Which of the crystals of space group Cmm2 meets a target transverse speed of sound?

Which of 15 crystals of space group Cmm2 has a transverse speed of sound of 3.998 km/s, within 0.100 km/s? To answer this, the transverse speed of sound is calculated candidate by candidate at the PBEsol level using the unnamed code.

The mean atomic mass, already known for every candidate, is listed below.

| candidate | mean atomic mass (u) |
|---|---|
| TaNbW2 | 160 |
| Nb2VWO8 | 46 |
| TaNbMo2 | 116 |
| YScAg2S4 | 60 |
| TiTaW2 | 149 |
| Si5Sn2C | 49 |
| Zn2Cd3Hg3Se8 | 106 |
| Mg3Zn2Hg3Se8 | 90 |
| Hf2SiGeO8 | 49 |
| SiGeSn2O8 | 39 |
| HfSiGeSnO8 | 44 |
| ZnCd3Te2Se2 | 102 |
| Al2Ga2Sb3P | 74 |
| Ta2NbWMo2 | 138 |
| MgCd3Se2S2 | 73 |

The choice of candidates is guided by the observation, from earlier results for crystals of space group Cmm2, that a higher mean atomic mass tends to coincide with a lower transverse speed of sound.

The initial calculation, for TiTaW2, returns a transverse speed of sound of 2.224 km/s. As this falls short of the target, a crystal with a lower mean atomic mass is chosen next: MgCd3Se2S2, with 73 u, which gives 1.861 km/s. For MgCd3Se2S2, the value departed from the target rather than approaching it, which shows that the mean atomic mass is not the sole factor. Further candidates are considered. With the value too low, a lower mean atomic mass is sought, and SiGeSn2O8 (39 u) is selected. It returns 4.319 km/s. A straight line through the last two results places the target at a mean atomic mass of about 43 u. Of the remaining candidates, HfSiGeSnO8 (44 u) comes closest and gives 4.144 km/s. Since the result lies above the target, the next candidate should have a higher mean atomic mass. The choice is Si5Sn2C (49 u), giving 3.295 km/s. Since the result lies below the target, the next candidate should have a lower mean atomic mass. The choice is Nb2VWO8 (46 u), giving 3.990 km/s. As this matches the target within the tolerance, the crystal sought has been found and the search terminates.